Picking out one of the crystals of space group Fm-3m by its maximum zone-centre phonon frequency without LO shift

The question is which of 13 crystals of space group Fm-3m reaches a maximum zone-centre phonon frequency without LO shift of 283.85 cm⁻¹, give or take 30.00 cm⁻¹. Each candidate gets its own PET-OMat-S calculation in UPET 0.3.1.

Here is the mean nearest-neighbour distance of each candidate, from earlier calculations:

\begin{tabular}{lr}
\hline
candidate & mean nearest-neighbour distance (Å) \\
\hline
NiCu6Pt & 2.59 \\
Hg6Mo & 3.05 \\
Y2ScAlO6 & 2.04 \\
Ca3Mg & 3.59 \\
Cs2SnCl6 & 2.77 \\
Cd6Mo & 3.01 \\
MgMnF6 & 1.86 \\
Pr2TiCdO6 & 2.14 \\
K2WSnO6 & 2.15 \\
CdPt7 & 2.83 \\
VCrCl2F6 & 2.18 \\
VWCl2F6 & 2.19 \\
Rb2MoCl6 & 2.67 \\
\hline
\end{tabular}

So to pick the next candidate, we lean on what earlier results show for crystals of space group Fm-3m: those with a larger mean nearest-neighbour distance mostly have a lower maximum zone-centre phonon frequency without LO shift.

Starting with Cd6Mo, the result is 174.61 cm⁻¹.

This is too low. A crystal with a smaller mean nearest-neighbour distance is next. This is CdPt7, with a mean nearest-neighbour distance of 2.83 Å. It gives 202.28 cm⁻¹.

A straight line through the last two results puts the target at a mean nearest-neighbour distance of about 2.30 Å. The closest remaining candidate is VWCl2F6, at 2.19 Å, and it gives 722.46 cm⁻¹.

A linear estimate from the last two runs points to a mean nearest-neighbour distance of around 2.73 Å. So next is Cs2SnCl6, at 2.77 Å, and the result is 279.53 cm⁻¹.

So this is the crystal we were looking for.